We search 11 crystals of four elements for a formation energy of -0.24 eV/atom, within 0.02 eV/atom, calculating one candidate at a time with PBEsol in the unnamed plane-wave code. The table lists the volume per atom of every candidate, taken from earlier calculations.

```
candidate            volume per atom (Å³)
ZrTi3Co4Sb4 (P-43m)                16.892
HfTiAsC (P4/mmm)                   14.989
LaVBN (P4/nmm)                     13.790
Al2Ga4As5N (Pm)                    20.218
AlNiAgPt (F-43m)                   13.992
GaIn2SbAs2 (P3m1)                  28.451
TaAlCoRu (P4mm)                    13.624
Na2GaNiF7 (Imma)                   12.274
HgPbTeS (P4/mmm)                   26.874
Al2Ga3InP6 (Cm)                    21.257
TiW2SnS8 (C2/m)                    19.930
```

The choice of candidate follows a pattern seen earlier for crystals of four elements. Where the volume per atom is larger, the formation energy is mostly higher as well. The calculation for Al2Ga4As5N, the first candidate, gives -0.33 eV/atom. The last value is too low. A larger volume per atom points to HgPbTeS, at 26.874 Å³, which gives -0.24 eV/atom. With a value this close to the target of -0.24 eV/atom, this crystal is the answer, found after two runs.